Calculations with PBEsol in VASP were used to establish the biaxial strain in the (0001) plane at which NaNbO3 (R3c) attained a volume per atom of 12.328 Å³, with a tolerance of 0.020 Å³. The grid of settings comprised 0, +0.8, +1.6 and +2.4 % only.

The first run, at 0 %, gave 11.916 Å³. The value obtained so far was too low. Since stretching a crystal usually gives it more volume, the next run used +0.8 %, which gave 12.045 Å³. According to a linear estimate based on the last two runs, the target lay at about +2.56 %. The next run was therefore made at +2.4 %, giving 12.316 Å³. This lay close enough to the target of 12.328 Å³, and the search stopped after three runs.